Using rSCAN in GPAW, I calculate the effective hole mass of one candidate at a time, looking among 13 crystals of three elements for a value of 1.33 mₑ within 0.10 mₑ. I used structures that had already been relaxed with r2SCAN.

I start from the minimum direct gaps of the candidates, which earlier calculations provide:

| candidate | minimum direct gap (eV) |
|---|---|
| LuNbO4 (P-4m2) | 2.358 |
| KSnAs (P6_3mc) | 0.662 |
| Al6As5P (Pm) | 1.766 |
| Al2GeSe (I-42d) | 1.706 |
| YGa5N6 (P-3m1) | 1.302 |
| Cs3AuSe (P6_3/mmc) | 2.088 |
| HfPbO3 (P4mm) | 3.035 |
| TiSi2O6 (C2) | 4.821 |
| TaSbO5 (Pmc2_1) | 2.796 |
| Ga5As3P2 (Imm2) | 1.441 |
| Ag3SI (R3) | 1.386 |
| Cs3AuTe (P6_3/mmc) | 2.278 |
| ScNbO4 (P-4m2) | 2.565 |

For crystals of three elements, earlier results show minimum direct gap and effective hole mass mostly rising together: a larger minimum direct gap usually means a larger effective hole mass. I pick candidates accordingly. The first candidate is Ag3SI, and its effective hole mass comes out as 1.18 mₑ. That is too low, so I turn to a crystal with a larger minimum direct gap: Ga5As3P2, at 1.441 eV. It gives 0.18 mₑ. For Ga5As3P2, the value went the wrong way, which shows that the minimum direct gap is only part of the picture. Since the value falls short, I move to a larger minimum direct gap and choose ScNbO4 (2.565 eV). The result is 1.30 mₑ. This crystal fits the requirement. Search complete.